Target defect formation energy in carbon interstitials

Which of 9 carbon interstitials has a defect formation energy of 4.85 eV, within 0.20 eV? The defect formation energy is calculated with PBE in the unnamed code, one candidate at a time. The candidates and their maximum shifts of a host atom, as obtained in earlier calculations, are as follows.

```
candidate	crystal structure	defect	max. shift of a host atom (Å)
Ti3WC4	R-3m	C interstitial, cell of 33 atoms	0.48
FeNiPt	Cm	C interstitial, cell of 37 atoms	0.15
Zr3Mo3Bi2	R32	C interstitial, cell of 33 atoms	0.27
TiSi	Pnma	C interstitial, cell of 33 atoms	0.17
W2SiC	P6_3/mmc	C interstitial, cell of 33 atoms	0.16
TiNbAl2Ru4	R-3m	C interstitial, cell of 33 atoms	0.41
Mn3Fe3Ge2	Amm2	C interstitial, cell of 33 atoms	0.14
LiTiO2	I4_1/amd	C interstitial, cell of 33 atoms	0.89
Ti3WCN	Imm2	C interstitial, cell of 31 atoms	0.09
```

Among carbon interstitials, a larger maximum shift of a host atom has mostly gone with a higher defect formation energy in earlier results, and the search uses this as a guide.

The search begins with the C interstitial in TiSi, which gives 1.66 eV.

The result falls short of the target. Moving to a larger maximum shift of a host atom, we take the C interstitial in Ti3WC4 (0.48 Å), which gives 4.60 eV.

Too low. Next is the C interstitial in LiTiO2, whose maximum shift of a host atom is larger at 0.89 Å. Result: 4.93 eV.

With this result the crystal in question is found, after three runs.